### Search over biaxial strain in the (0001) plane for a wanted mean nearest-neighbour distance in ZrHfTiN3 (P3m1)

At which biaxial strain in the (0001) plane does the mean nearest-neighbour distance of ZrHfTiN3 (P3m1) reach 2.2103 Å, within 0.0030 Å? Answered by PBEsol calculations in VASP. Choice of setting is restricted to -3, -1.5, 0, +1.5 and +3 %.

First run at -3 %: 2.1630 Å. The value is too low. Since stretching a crystal usually moves its atoms apart, the next setting is 0 %, which gives 2.1905 Å.

A straight line through the last two results points to about +2.2 %. +1.5 % is the nearest setting and gives 2.2042 Å. Right direction, not far enough. Next +3 %: 2.2193 Å. No setting meets the target. The target of 2.2103 Å lies between the results for +1.5 % and +3 %, but neither is within tolerance. Closest is +1.5 %, with 2.2042 Å. A straight line between the two results reaches the target at about +2.1 %.

Below is every run from this text, in run order.

```
strain (%)  mean nearest-neighbour distance (Å)
-3                                       2.1630
0                                        2.1905
1.5                                      2.2042
3                                        2.2193
```